At which biaxial strain in the (100) plane does the in-plane stress of Mg3Zn5S8 (Pm) reach 2.2 GPa, to within 0.2 GPa? Calculations with LDA in VASP 6.6.1 can answer that. The search is confined to -2, -1, +1 and +2 %, as these are the only settings at which runs can be made.

A first calculation is made at +1 %. It returns 1.2 GPa. It is well established that more stretching needs more tensile stress. Given that the current value is too low, +2 % is the natural next choice, and it yields 2.3 GPa. Close enough: the search is complete.